# Adjustment of thickness of a film with (11-20) faces to set the minimum direct gap of Zn2Hg2SeS3 (P3m1)

This section determines, by PBE calculations in GPAW 26.7.0, the thickness of a film with (11-20) faces that brings the minimum direct gap of Zn2Hg2SeS3 (P3m1) to 1.6 eV within 0.1 eV. Calculations are available only at the following settings: 4.1, 6.1, 8.2 and 10.2 Å.

Run 1: at 10.2 Å, result 1.2 eV. With 6.1 Å, the next run gives 1.6 eV. This setting was chosen because the first run, made at the outermost available setting, gave a value below the target, which leaves settings on one side only. The tolerance is met, and no further runs are needed. The search took two runs.